At which pressure does the change in volume per atom of ZrAl4C4 (P-3m1) come to −7.186 %, within a tolerance of 0.300 %? This is established through calculations with r2SCAN using the unnamed code. The set of permitted settings comprises 4, 8, 12 and 16 GPa and nothing beyond these.

The first run, at 8 GPa, gives −3.928 %. As the value is too high and the direction of change is not yet known, a second run at 16 GPa is performed, with a result of −7.221 %. This agrees with the target within the tolerance, so no further calculation is required.